This entry determines, by calculations with PBEsol in VASP 6.6.1, the pressure that brings the static permittivity of MgO (rock salt) to 7.67 within 0.10. Only the settings 0, 5, 10 and 20 GPa may be used for the runs.

Starting at 0 GPa, one obtains 10.00.

At the extreme setting used first, the value was too high. This leaves only the settings on one side to be tried. The run at 10 GPa gives 8.59.

From the last two runs, a linear estimate puts the target at about 16.5 GPa. At 20 GPa, the nearest setting to this, the result is 7.71.

This falls within the tolerance of the target, so the search ends.